Our target is a formation energy of -0.982 eV/atom, with a tolerance of 0.090 eV/atom. The candidates are 9 crystals that contain zirconium. We compute their formation energies one by one with r2SCAN in VASP. We already know the mean nearest-neighbour distance for every candidate from earlier calculations. They are collected in the following table.

```
candidate           mean nearest-neighbour distance (Å)
Zr2HfTiO8 (Amm2)                                 2.0041
ZrHfTi2N4 (C2/m)                                 2.1768
Zr2CN (P-3m1)                                    2.3029
ZrTiW2N4 (I-4m2)                                 2.1528
ZrNb7N8 (Cmmm)                                   2.1853
ZrHf3TiN5 (Imm2)                                 2.2199
ZrSiO4 (P2_12_12)                                1.8097
Zr2NiPtGe2 (P-4m2)                               2.5739
Zr3Bi (P6_3/mmc)                                 3.1338
```

Among crystals that contain zirconium, a larger mean nearest-neighbour distance mostly goes with a higher formation energy. This is known from earlier results. It helps us choose the next candidate. First we take ZrHfTi2N4. Its formation energy is -1.951 eV/atom. That value is too low. A larger mean nearest-neighbour distance should help, so we try Zr2NiPtGe2 (2.5739 Å). The result is -0.980 eV/atom. The result agrees with the target -0.982 eV/atom within the tolerance. The search ends with this crystal after two runs.